### Finding the biaxial strain in the (11-20) plane at which LiFe3Co3Ge4 (R3m) attains a target mean nearest-neighbour distance

The question here is at which biaxial strain in the (11-20) plane the mean nearest-neighbour distance of LiFe3Co3Ge4 (R3m) reaches 2.429 Å, within 0.001 Å. I answered it with PBE calculations in VASP 6.6.1. I could run the calculations only at the following settings: -0.5, 0, +0.5 and +1 %.

My first calculation was made at -0.5 % and gave 2.412 Å. The last result was too low, and because stretching a crystal usually moves its atoms apart, the following run used 0 %. It returned 2.421 Å. The last two runs, joined by a straight line, point to about +0.44 %. I therefore calculated at +0.5 % and obtained 2.425 Å. A linear estimate from the last two results puts the target near +1.00 %. I used the closest available setting, +1 %, which gave 2.429 Å. The result meets the target of 2.429 Å within the tolerance, which ended the search after four runs.